To find the shear strain between [001] and [010] that brings the mean nearest-neighbour distance of WMoSi4 (C2/m) to 2.546 Å (within 0.002 Å), I ran a series of LDA calculations with GPAW. The settings available are 0, +1.5, +3 and +4.5 %. No other values can be run.

The first run, at 0 %, gives 2.577 Å. Too high on the first try, and that try was already at one end of the range. So the remaining candidates all lie on one side, and the next run uses +3 %, giving 2.560 Å. A straight line through the last two runs reaches the target at about +5.5 %. The nearest available setting is +4.5 %, which gives 2.545 Å. The result is within the tolerance around the target, which ends the search after three runs.